# A crystal with a set formation energy among crystals that contain aluminium

The aim is to find, among 10 crystals that contain aluminium, one with a formation energy of -1.541 eV/atom, within 0.100 eV/atom. Candidates are calculated one by one with PBEsol in VASP 6.6.1. For each candidate, the volume per atom from earlier calculations is as follows:

```
candidate,volume per atom (Å³)
AlGaIn2SbAs3 (Pmm2),26.809
Al3NiAg3 (Cm),14.872
Al3Ga2InAs2P4 (Cm),21.922
Y2Sc4AlGaN8 (Fmmm),11.465
AlGaCu10Hg4 (Cmmm),13.981
Ce2AlRuO6 (P4/mmm),11.162
YSc4AlIn2N8 (Pm),11.610
MgAl3GaCdO8 (R3m),10.299
AlNi2PtIr4 (R-3m),13.278
Al3In3Sb5As (Pm),30.666
```

Earlier results for crystals that contain aluminium show that a larger volume per atom mostly goes with a higher formation energy. This guides the choice.

The search starts with Al3Ga2InAs2P4, which gives -0.401 eV/atom.

A smaller volume per atom should lower the result, so AlGaCu10Hg4 (13.981 Å³) follows and gives 0.004 eV/atom.

The result for AlGaCu10Hg4 moved away from the target, against the rule of thumb, so the volume per atom is not all that counts. The search goes on. A smaller volume per atom should lower the result, so MgAl3GaCdO8 (10.299 Å³) follows and gives -2.594 eV/atom.

A straight line through the last two results puts the target at a volume per atom of about 11.791 Å³. Of the remaining candidates, YSc4AlIn2N8 comes nearest, at 11.610 Å³, and gives -1.324 eV/atom.

Drawing a straight line through the two latest points gives a volume per atom near 11.386 Å³, so Y2Sc4AlGaN8 (11.465 Å³) is next. It gives -1.608 eV/atom.

That matches the target of -1.541 eV/atom, so this is the crystal sought. The search ends after five runs.